# Strain along [100] under uniaxial stress as a handle on the uniaxial stress of ZrHfO4 (Pc)

The task is to find the strain along [100] under uniaxial stress that brings the uniaxial stress of ZrHfO4 (Pc) to −2.09 GPa, within 0.20 GPa, using r2SCAN in the unnamed plane-wave code. Here the choice is fixed in advance: a run is possible at -1, -0.5, +0.5 and +1 % and at no other setting.

At +1 %, the first calculation comes out at 2.35 GPa.

Here is the reasoning. The value is too high, and more stretching needs more tensile stress. Following that, we pick −0.5 % and get −1.11 GPa.

A linear estimate from the last two runs points to about −0.92 %. Taking the nearest available setting, −1 %, we get −2.22 GPa.

So −1 % is our answer, with −2.22 GPa, found in three runs.